# Finding the biaxial strain in the (0001) plane that gives MgZnO2 (R-3m) the wanted density

To find out at which biaxial strain in the (0001) plane the density of MgZnO2 (R-3m) equals 5.65 g/cm³ within 0.02 g/cm³, a series of PBEsol runs was made in VASP 6.6.1. Keep in mind that results exist only at -4.5, -3, -1.5 and 0 %.

At 0 %, the first result is 5.29 g/cm³.

So far the result is too low. We know that stretching a crystal usually lowers its density, so the search moves to -3 %. That run gives 5.52 g/cm³.

Going by a straight line through the last two runs, the target should be at about -4.7 %. Running at the nearest setting, -4.5 %, gives 5.64 g/cm³.

This lands within the tolerance around the target of 5.65 g/cm³, so no further runs are needed.